This search runs through 10 crystals of space group Cm that contain nitrogen one at a time, calculating the shear modulus with PET-MAD-S 1.6 in UPET, until one gives 58 GPa within 4 GPa. The table lists the formation energy of every candidate, taken from earlier calculations.

```
candidate    formation energy (eV/atom)
HfTa2Nb4N7                      -1.2820
Ag3TeC3S2N3                      0.2423
YAlGa2N4                        -1.0219
Ga2InAsN2                       -0.2613
NbMoN2                          -0.8509
AlGa4InN6                       -0.7081
Zr2WMo3N6                       -0.8469
Y2GaIn3N6                       -0.6701
ZrHf5CN5                        -1.8283
Y3ScGa2N6                       -1.3658
```

Previous results on crystals of space group Cm that contain nitrogen indicate that the shear modulus is mostly lower when the formation energy is higher. This trend directs the search. The search starts with Ag3TeC3S2N3, which gives 4 GPa. Since the value is below the target, the search moves to a lower formation energy. Ga2InAsN2, at -0.2613 eV/atom, yields 57 GPa. The search ends with this crystal.